The biaxial strain in the (001) plane at which ScN (rock salt) reaches a given density

This part of the data set asks at which biaxial strain in the (001) plane the density of ScN (rock salt) reaches 4.308 g/cm³, within 0.009 g/cm³. The answer comes from calculations with PET-OMat-S in UPET 0.3.1. Calculations exist at -3, -2, -1 and 0 %. Settings in between were not run.

The search starts at 0 %, where the result is 4.246 g/cm³.
So far the value is too low. It is known that stretching a crystal usually lowers its density. This points to -2 % as the next setting, and the run there gives 4.371 g/cm³.
A linear estimate from the last two runs gives about -1.0 %. The next run is therefore at -1 %, the nearest available setting, and the result is 4.308 g/cm³.
This is within the tolerance, and the search ends after three runs.